### Matching a target volume per atom among crystals that contain arsenic

Candidates from a set of 10 crystals that contain arsenic are calculated one at a time with PBEsol in Quantum ESPRESSO 7.5, until one shows a volume per atom of 23.84 Å³ within 0.60 Å³.

The following table gives the mean atomic mass of each candidate, available before the search.

| candidate | structure | mean atomic mass (u) |
|---|---|---|
| GaInAsP | I2_12_12_1 | 73 |
| Ag3As | Cu3Au type | 100 |
| YAsO4 | I4_1/amd | 38 |
| NiAs2 | Pnnm | 70 |
| Hg2AsCl | R3m | 128 |
| Ga2InAs2P | P3m1 | 73 |
| Ga2BAs2P | Imm2 | 55 |
| Al2InAsP2 | Imm2 | 51 |
| Cd2AsBr | R3m | 95 |
| AlGa5As2N4 | P3m1 | 48 |

We rely on earlier results for crystals that contain arsenic, in which a higher mean atomic mass mostly accompanies a larger volume per atom, to select among the candidates.

A first calculation for Al2InAsP2 gives 22.69 Å³. Since the result is too low, the next candidate has a higher mean atomic mass. For NiAs2 (70 u), we obtain 16.06 Å³. The result for NiAs2 moves away from the target, against the rule of thumb, so mean atomic mass alone does not determine the outcome. We continue the search. Since the result is too low, the next candidate has a higher mean atomic mass. For Cd2AsBr (95 u), we obtain 30.20 Å³. Since the result is too high, the next candidate has a lower mean atomic mass. For GaInAsP (73 u), we obtain 23.91 Å³. This crystal meets the requirement, and no further candidates need checking.